Adjusting pressure to reach a target density in Al2In2BN5 (R3m)

This search looks for the pressure that brings the density of Al2In2BN5 (R3m) to 5.5 g/cm³ within 0.1 g/cm³. All runs use PET-OMat-S in UPET 0.3.1. For now, the runs are limited to the settings 0, 3, 6 and 12 GPa.

The search begins at 0 GPa, which gives 5.1 g/cm³.

The value so far is too low. Because pressure raises the density, the next run uses 3 GPa, which gives 5.2 g/cm³.

From the last two runs, a straight line puts the target at about 12.0 GPa. Closest to that is 12 GPa, with a result of 5.5 g/cm³.

The search is complete after three runs, since the value meets the tolerance.